At which pressure does the lattice parameter c of K2ZrWO6 (P4/mmm) reach 8.21 Å, to within 0.01 Å? Calculations with PET-OMat-S in UPET 0.3.1 can answer that. Runs are possible at 0, 3, 6, 9 and 12 GPa, and at no other settings.

At 0 GPa, the starting point, the result is 8.28 Å. It is well established that pressure usually shortens the lattice parameters. Given that the current value is too high, 3 GPa is the natural next choice, and it yields 8.21 Å. That meets the target within the tolerance, so no further runs are needed.